Finding the biaxial strain in the (001) plane that gives SiC3 (P-4m2) the wanted minimum direct gap

Let's find which biaxial strain in the (001) plane brings the minimum direct gap of SiC3 (P-4m2) to 2.94 eV, within 0.01 eV. The calculations use HSE06 in VASP. Just so it's clear, the relaxation of the structures was done earlier, with PBEsol. Runs exist for -2, -1, 0, +1 and +2 %. Those are the only settings we can pick from.

At 0 %, the first calculation comes out at 2.82 eV. We're below the target, and from one run we can't see which way to go. The next run, at -2 %, gives 2.94 eV. Since this is within the tolerance of the target value, there is no need for another run.